## Which biaxial strain in the (0001) plane gives MgZnO2 (R-3m) the maximum zone-centre phonon frequency without LO shift we want?

For MgZnO2 (R-3m), which biaxial strain in the (0001) plane gives a maximum zone-centre phonon frequency without LO shift of 515.7 cm⁻¹, within 1.0 cm⁻¹? I find out by running PBE calculations in VASP 6.6.1. I can only run the calculations at -1.5, -0.75, 0, +0.75 and +1.5 %, so the answer must be picked from these settings.

My first run, at +1.5 %, gives 508.3 cm⁻¹. Because the first setting was already the last one available in its direction, a value that is too low leaves me with one side to search. I pick 0 % and obtain 521.7 cm⁻¹. By a straight line through the two most recent points, the target lies at about +0.67 %. At +0.75 %, the closest setting I can use, I get 515.0 cm⁻¹. That is close enough to 515.7 cm⁻¹, and the search ends.